The share of Ga replaced by In is varied until the calculated formation energy of Ga2C3N6 (R-3c) comes within 0.0030 eV/atom of -0.0112 eV/atom. All runs use PBEsol in Quantum ESPRESSO 7.5. Runs are restricted to the settings 0, 25, 50, 75 and 100 %.

The first run, at 0 %, gives -0.0628 eV/atom. The value from the first run was too low, and that run already used an extreme setting. So the search can only go one way. 50 % comes next and gives -0.0282 eV/atom. The straight line through the two most recent points crosses the target at about 75 %. A run at 75 %, the nearest available setting, gives -0.0132 eV/atom. This satisfies the tolerance. In total the search comprised three runs.